Matching a target band gap within a set of crystals of space group Cm that contain oxygen

Here the search is over 10 crystals of space group Cm that contain oxygen for a band gap of 2.6 eV, allowing 0.1 eV. The calculations are done one at a time with PBE in VASP.

The formation energy values below come from earlier calculations, one for each candidate.

| candidate | formation energy (eV/atom) |
|---|---|
| Y2HfSiO7 | −3.38 |
| ZnCuO2 | −0.89 |
| Cd2CuGeO4 | −0.85 |
| HfIn2SiO7 | −2.39 |
| ScAl2GaSiO8 | −2.69 |
| ZnGa2Cd2GeO8 | −1.45 |
| CaZnCd2O4 | −1.57 |
| MgZn6CdO8 | −1.52 |
| NaZr2HO5 | −2.64 |
| Co2HgO3 | −0.55 |

In crystals of space group Cm that contain oxygen, the formation energy and band gap have tended to move in opposite directions in earlier results: a higher formation energy mostly means a smaller band gap. That guides the search.

The first candidate is MgZn6CdO8, with a band gap of 0.8 eV. That is too low, so the next candidate should have a lower formation energy: HfIn2SiO7, with −2.39 eV/atom. It gives 2.6 eV. This crystal matches the target within tolerance, which ends the search.